Finding a crystal with a chosen effective electron mass among crystals of four elements

To find which of 10 crystals of four elements has an effective electron mass of 0.41 mₑ within 0.04 mₑ, I calculated the effective electron mass for one candidate at a time with PBEsol in VASP.

For each candidate, the minimum direct gap is known from earlier work. The table lists them.

| candidate | minimum direct gap (eV) |
|---|---|
| Sr2Li2TeC (Pmn2_1) | 0.60 |
| AlCdNO (Pmc2_1) | 1.48 |
| Cs3TaNb2O9 (Cmmm) | 1.44 |
| KScSn2O6 (P4/mmm) | 2.25 |
| Cd4Te2SeS (Cm) | 0.40 |
| ZnSi2SnO6 (C2/c) | 3.26 |
| YAlB2N4 (R3m) | 1.91 |
| NaAgB2S4 (I422) | 1.87 |
| YTaNi2Sn2 (R3m) | 0.79 |
| BaHfCl2O2 (P4mm) | 2.00 |

A rule of thumb from earlier work on crystals of four elements: where the minimum direct gap is larger, the effective electron mass is mostly larger. This guides the choice here. For Cd4Te2SeS, the first one tried, the effective electron mass is 0.06 mₑ. To bring the value up, the next candidate needs a larger minimum direct gap. That is YTaNi2Sn2, with 0.79 eV, which gives 0.43 mₑ. So this crystal is the one, found after two runs.